Calculations at the LDA level in SIESTA are used here to find, one by one, which of 11 crystals of space group Cmcm has a formation energy of -2.81 eV/atom, within 0.06 eV/atom.

Each candidate's volume per atom, taken from earlier calculations, appears in the following table.

```
candidate  volume per atom (Å³)
Si2Te                    24.841
Al2SnO5                  10.853
CuBiSCl2                 20.233
ZrSn2                    22.142
Pb3SeO6                  18.298
Sn2Te                    34.741
Li2RuSb2                 20.585
Ge2Te                    27.019
LiBiSCl2                 20.551
ZrPt                     18.271
SnSe                     25.495
```

The choice of candidates draws on earlier results for crystals of space group Cmcm, in which those with a larger volume per atom mostly show a higher formation energy.

Starting with Pb3SeO6, the calculation gives -1.03 eV/atom.

Since the result is too high, Al2SnO5 is chosen next for its smaller volume per atom of 10.853 Å³, and it gives -2.77 eV/atom.

Being within the tolerance, this crystal concludes the search.